The task: find, among 13 crystals of space group Cm, a crystal whose formation energy is -0.31 eV/atom within 0.06 eV/atom. We run SevenNet-l3i5 in SevenNet, one candidate at a time. Earlier calculations give the volume per atom of each candidate. The table below lists them.

| candidate | volume per atom (Å³) |
|---|---|
| Ga2In4As5P | 27.08 |
| HfTiNbVSi8 | 14.76 |
| Hf5SN5O | 13.15 |
| Zn3CuO4 | 12.30 |
| Ga5InSb3P3 | 25.75 |
| Al2GaBAs4 | 21.09 |
| Si3GeC2 | 13.64 |
| Cd2Cu2SeS3 | 22.50 |
| MgZn3O4 | 12.37 |
| AlIn4As4N | 24.42 |
| ZnGeO3 | 11.45 |
| AlGa5PN5 | 12.72 |
| SiGeN2O | 13.03 |

Among crystals of space group Cm, a larger volume per atom has mostly gone with a higher formation energy in earlier results. That guides which candidate we try.

1. We start with Hf5SN5O: -1.85 eV/atom.
2. That is too low, so the next pick has a larger volume per atom: Ga2In4As5P, at 27.08 Å³. It gives -0.27 eV/atom.

That matches the target -0.31 eV/atom within the tolerance, so this is the crystal we wanted.